The task was to determine the biaxial strain in the (110) plane that brings the volume per atom of TiSiC2 (P-4m2) to 11.20 Å³ within 0.01 Å³. I used LDA in VASP for this. The calculations can only be carried out at -3, -2, -1 and 0 %, so the answer is limited to these settings.

I began at 0 %, which gave 11.39 Å³. It is known that stretching a crystal usually gives it more volume. As the value was too high, the next run used -2 %, and the result was 11.20 Å³. With this result the target is met within the tolerance, after two runs.